### Search for the biaxial strain in the (0001) plane that gives GaInP2 (P3m1) the wanted density

The aim is to find the biaxial strain in the (0001) plane at which GaInP2 (P3m1) has a density of 4.364 g/cm³ (within 0.020 g/cm³), using r2SCAN calculations carried out with VASP 6.6.1. Only the settings -2.4, -1.2, 0, +1.2 and +2.4 % were accessible in the calculations.

The search begins at −2.4 %, where the result is 4.633 g/cm³. Given that stretching a crystal usually lowers its density, and that the value so far is too high, the next setting is 0 %. It gives 4.460 g/cm³. A straight line through the last two runs reaches the target at about +1.3 %. The nearest available setting is +1.2 %, which gives 4.377 g/cm³. The result meets the target of 4.364 g/cm³ within the tolerance, which ends the search.